Searching crystals that contain tellurium for a given band gap

Exercise: which of 10 crystals that contain tellurium has a band gap of 1.70 eV, within 0.10 eV? The band gap is calculated with GLLB-SC in GPAW, one candidate at a time. The structures had been relaxed beforehand with a different method, PBEsol.

The candidates, with their known mean atomic mass:

| candidate | structure | mean atomic mass (u) |
|---|---|---|
| CaMgTe2 | P3m1 | 80 |
| GaCuTe2 | I-42d | 97 |
| Sr2TeS | P4/mmm | 84 |
| Zn2Cd2Te2SeS | Amm2 | 90 |
| ZnCdTe2 | I-42d | 108 |
| WMo2TeO12 | Cm | 43 |
| MgZnCd2Te3S | P1 | 91 |
| CdPb5Te6 | C2/m | 160 |
| AlGaCdTe4 | I-4 | 103 |
| Mg4TeSe3 | Cm | 58 |

Guide: in earlier results for crystals that contain tellurium, the band gap is mostly smaller where the mean atomic mass is higher. We start with CdPb5Te6: 0.62 eV. To bring the value up, we choose a lower mean atomic mass. ZnCdTe2 has 108 u and gives 1.71 eV. This crystal meets the tolerance and ends the search.